Our target is a band gap of 1.00 eV, within 0.06 eV, among 11 crystals of space group Cm that contain sulfur. The band gap is calculated one crystal at a time with PBEsol in VASP 6.6.1.

Earlier calculations give us the formation energy of every candidate, listed below.

\begin{tabular}{lr}
\hline
candidate & formation energy (eV/atom) \\
\hline
CoNiPbS4 & -0.269 \\
Hg3SeS2 & -0.179 \\
Mg5HgTe5S & -0.780 \\
Sc2Sb2Te3S3 & -0.788 \\
Cd4Pb4SeS7 & -0.459 \\
Ge6TeS5 & -0.220 \\
Na2MgSnSe3S & -0.851 \\
SnPbTeS & -0.398 \\
La4C4SO3 & -1.623 \\
TiSn3Te3SeS4 & -0.463 \\
Ge5Te3S2 & -0.146 \\
\hline
\end{tabular}

Earlier results for crystals of space group Cm that contain sulfur show that those with a higher formation energy mostly have a smaller band gap. We use this to guide the choice.

First up is Ge5Te3S2, with a band gap of 0.42 eV.

Below the target, so we choose TiSn3Te3SeS4, whose formation energy of -0.463 eV/atom is lower, and obtain 0.00 eV.

The result for TiSn3Te3SeS4 moved away from the target, against the rule of thumb, so the formation energy is not all that counts. We carry on with the search. Since the result is below the target, we pick Sc2Sb2Te3S3, with a lower formation energy of -0.788 eV/atom. Result: 0.98 eV.

This crystal meets the target, and we stop after three runs.